Here the search runs over 11 nitrogen-doped crystals that contain oxygen, seeking a substitution energy of 5.6 eV within 0.1 eV. We compute one candidate at a time, with PBE in VASP.

From earlier calculations, the candidates have these values of distance to the site's neighbours:

```
candidate  crystal structure                                                              defect  mean distance to neighbours (Å)
Sr2CuO4               I4/mmm                                           N-doped, cell of 35 atoms                             1.84
MnO2                  P4_2nm                                           N-doped, cell of 36 atoms                             1.87
Ag2O                P4_2/nnm  N-doped, −1.6% biaxial strain in the (001) plane, cell of 24 atoms                             2.02
La2Hf2O7               Fd-3m                                           N-doped, cell of 44 atoms                             2.35
ZrHf3O8                 Pmm2                                           N-doped, cell of 24 atoms                             2.08
GeSn3O8                 Immm                                           N-doped, cell of 24 atoms                             2.09
LiTiO2                P4/mmm                                           N-doped, cell of 32 atoms                             2.04
ZnCdO2                   R3m                                           N-doped, cell of 28 atoms                             2.12
AlGa3O6                   Cm                                           N-doped, cell of 30 atoms                             1.90
SiGeO4                  Cmmm                                           N-doped, cell of 24 atoms                             1.87
ZrHf2TiO8                 Pm                                           N-doped, cell of 24 atoms                             2.13
```

In earlier results for nitrogen-doped crystals that contain oxygen, candidates with a larger distance to the site's neighbours have mostly had a higher substitution energy, which points the search in a useful direction. Our first choice is N-doped GeSn3O8. Its substitution energy is 4.3 eV. The value is below the target, so we turn to a crystal with a larger distance to the site's neighbours. For N-doped La2Hf2O7, at 2.35 Å, the result is 6.0 eV. The value exceeds the target, so we turn to a crystal with a smaller distance to the site's neighbours. For N-doped ZrHf2TiO8, at 2.13 Å, the result is 5.6 eV. The search is therefore over: this crystal meets the requirement.